We sought the strain along [1-100] under uniaxial stress at which the uniaxial stress of MgCdS2 (P3m1) reaches -0.322 GPa, within 0.050 GPa, using PET-OMat-S calculations in UPET. Only the settings -1, -0.5, +0.5 and +1 % are accessible in the present set of runs.

We started at -0.5 %, which gives -0.233 GPa.

At this stage the result was too high. It is known that more stretching needs more tensile stress, so -1 % was chosen next, giving -0.476 GPa. Neither -1 % nor -0.5 %, which are neighbouring settings, gives a result within the tolerance, although the target of -0.322 GPa lies between their values. The closest result is that of -0.5 %, namely -0.233 GPa. A linear estimate between the two points gives about -0.68 %.